The aim is to find which of 9 crystals of two elements has a bulk modulus of 26.35 GPa, within 5.00 GPa. The bulk modulus is calculated for one candidate at a time with PBE+D3 in CP2K 2026.2.

For each candidate, the mean nearest-neighbour distance was already available from earlier calculations:

| candidate | mean nearest-neighbour distance (Å) |
|---|---|
| LaAs (NiAs type) | 3.11 |
| BaHg (CsCl type) | 3.59 |
| Ag2S (Pn-3m) | 2.34 |
| Li3Pb (Fm-3m) | 2.88 |
| BP (R-3m) | 1.86 |
| Bi2Se3 (R-3m) | 2.93 |
| GaH3 (Fd-3m) | 1.75 |
| GaSb (zinc blende) | 2.68 |
| GeC (zinc blende) | 1.99 |

Among crystals of two elements, a larger mean nearest-neighbour distance has mostly come with a lower bulk modulus in earlier results. The search used this to decide which candidate to try.

We start with Bi2Se3, which gives a bulk modulus of 32.39 GPa. The result is above the target, so we choose a crystal with a larger mean nearest-neighbour distance, namely LaAs (3.11 Å). It gives 64.64 GPa. The result for LaAs moved away from the target, against the rule of thumb, so the mean nearest-neighbour distance is not all that counts. The search continues. Since the value is too high, the next candidate is BaHg, with a larger mean nearest-neighbour distance of 3.59 Å. Its result is 25.91 GPa. This crystal meets the target within the tolerance, which ended the search after three runs.